## WMo (Pmmm): finding the biaxial strain in the (100) plane that gives the wanted density

For WMo (Pmmm), which biaxial strain in the (100) plane gives a density of 15.17 g/cm³? A result within 0.04 g/cm³ counts. We find out with EAM in LAMMPS. Only a fixed set of settings can be run: -4.5, -3, -1.5 and 0 %.

At -4.5 %, the first run gives 15.39 g/cm³. With the value too high, we look to what we know: stretching a crystal usually lowers its density. This points to -3 %, which gives 15.16 g/cm³. The search ends here, after two runs, since this result meets the target within the tolerance. If we interpolate between the runs, the value hits exactly 15.17 g/cm³ at about -3.07 %.